Tuning the electron affinity of HfO2 (P4_2/nmc) by thickness of a film with (101) faces

To find the thickness of a film with (101) faces that brings the electron affinity of HfO2 (P4_2/nmc) to 2.265 eV (within 0.002 eV), a series of r2SCAN calculations was run in the unnamed plane-wave code. Runs are available only at 5.8, 8.8, 11.7 and 14.6 Å.

First, at 11.7 Å: 2.259 eV. A second point is needed to find the direction, as the value is too low. At 5.8 Å it is 2.135 eV.

The value moved away from the target. At 14.6 Å, on the other side, it is 2.264 eV. This lies within tolerance of the target of 2.265 eV, and the search ends after three runs.

Each run discussed so far appears in the following table, listed in the order it was made.

| thickness (Å) | electron affinity (eV) |
|---|---|
| 11.7 | 2.259 |
| 5.8 | 2.135 |
| 14.6 | 2.264 |